Using PBE in GPAW, we search for the share of Hf replaced by Nb at which the volume per atom of ZrHfZn2 (P4mm) equals 18.182 Å³ within 0.060 Å³. The available settings are limited to 0, 33.3, 66.7 and 100 %.

Starting at 0 % gives 18.626 Å³.

Since the first run, at an extreme setting, came out too high, settings on only one side are left. Next: 33.3 %, giving 18.186 Å³. This is close enough to the target, and the search ends after two runs.